Calculations with PBE in VASP were run to find the strain along [001] under uniaxial stress that brings the mean nearest-neighbour distance of Ti3VO8 (P-4m2) to 1.9408 Å, within 0.0004 Å. Runs are restricted to -3, -1.5, 0, +1.5 and +3 %, and no intermediate settings can be computed.

Starting at +3 %, the calculation yields 1.9322 Å. A value that is too low, from a first run at an extreme setting, leaves settings on one side only. Next in line was 0 %, which gave 1.9375 Å. A straight line through the last two runs reaches the target at about -1.9 %. The nearest available setting is -1.5 %, which gives 1.9402 Å. Moving further in the same direction, to -3 %, yields 1.9411 Å. With this, the search is complete after four runs.